We look for the pressure at which AlB2N3 (Amm2) has a lattice parameter c of 14.365 Å, within 0.002 Å. The runs use rev-vdW-DF2 in VASP. The calculations are restricted to the settings 0, 1, 2 and 3 GPa.

A first calculation at 2 GPa returns 14.369 Å. The last result is too high, and pressure usually shortens the lattice parameters. Accordingly, 3 GPa is tried next. It yields 14.358 Å. The search ends without a match. The neighbouring settings 2 GPa and 3 GPa give results on either side of 14.365 Å, and both lie outside the tolerance. The nearer of the two is 2 GPa (14.369 Å). Linear interpolation places the target at about 2.4 GPa.